Here is how I searched 12 crystals with the rock-salt structure for a mean nearest-neighbour distance of 2.6607 Å, to within 0.0400 Å. Each candidate was calculated separately with vdW-DF3-opt2 in Quantum ESPRESSO.

Here are the candidates with their mean atomic mass, which I had beforehand:

| candidate | mean atomic mass (u) |
|---|---|
| LaN | 76.46 |
| GaN | 41.87 |
| CuO | 39.77 |
| AlN | 20.49 |
| CdTe | 120.00 |
| CdO | 64.20 |
| BP | 20.89 |
| SnSe | 98.84 |
| CaSe | 59.52 |
| ZnO | 40.69 |
| AlP | 28.98 |
| ZrN | 52.62 |

From what we already know about crystals with the rock-salt structure, a larger mean nearest-neighbour distance usually comes with a higher mean atomic mass. That guided the next pick.

For ZrN, my first calculation, I got 2.2878 Å. Too low. Next I took SnSe, whose mean atomic mass is higher (98.84 u), and got 3.0086 Å. A linear estimate from the two latest results gives a mean atomic mass near 76.53 u. I picked LaN, whose mean atomic mass of 76.46 u is closest, and found 2.6364 Å. So this is the crystal I was looking for, and I stopped after three runs.